The task: find the biaxial strain in the (001) plane at which the volume per atom of LiH3CO3 (Pna2_1) comes to 9.905 Å³, within 0.009 Å³. The runs use MACE-MPA-0+D3(BJ) in MACE. Only a limited set of settings is available. It consists of -1.5, -1, -0.5 and 0 %.

First try: 0 %. This gives 9.957 Å³. Our value is too high. Because stretching a crystal usually gives it more volume, the search moves toward −1 %. That run gives 9.841 Å³. Next comes a linear estimate. The last two runs point to about −0.45 %. At −0.5 %, the closest setting, the result is 9.899 Å³. The result matches 9.905 Å³ within the tolerance. We stop here.